Candidates for a target linear thermal expansion coefficient at 300 K among crystals of the WC type

Target: a linear thermal expansion coefficient at 300 K of 7.72 ×10⁻⁶/K, within 0.40 ×10⁻⁶/K, among 11 crystals of the WC type. Each candidate is calculated separately with PBEsol in VASP.

Table: Debye temperature of the candidates, from earlier calculations.

| candidate | elastic Debye temperature (K) |
|---|---|
| ZrTe | 328.97 |
| WP | 476.13 |
| YTe | 267.10 |
| AlAg | 302.60 |
| HfS | 405.17 |
| MoC | 823.51 |
| VN | 1065.69 |
| WC | 654.25 |
| TaN | 614.28 |
| HfSe | 340.06 |
| MgPt | 257.17 |

Trend for crystals of the WC type from earlier results: higher Debye temperature, mostly smaller linear thermal expansion coefficient at 300 K. The search follows this trend. Run 1: ZrTe, linear thermal expansion coefficient at 300 K 8.28 ×10⁻⁶/K. The value is above the target. The next candidate, HfSe, has a higher Debye temperature (340.06 K) and gives 7.64 ×10⁻⁶/K. With a deviation from 7.72 ×10⁻⁶/K inside the tolerance, this crystal is the one sought.